The task is to find the biaxial strain in the (001) plane that brings the mean nearest-neighbour distance of Sr2TiRuO6 (I4/m) to 2.067 Å within 0.002 Å. To this end, calculations were performed with PBEsol in Quantum ESPRESSO. It should be noted that results can be obtained only at -1.6, -0.8, 0, +0.8 and +1.6 %.

The initial run was made at 0 % and produced 2.093 Å. Because stretching a crystal usually moves its atoms apart, a value that is too high indicates which side of the range to pursue. The run at -1.6 % was chosen on that basis and yields 2.066 Å.

The result is within the tolerance, so no further runs are required. An interpolation between the runs indicates that a value of exactly 2.067 Å corresponds to roughly -1.541 %.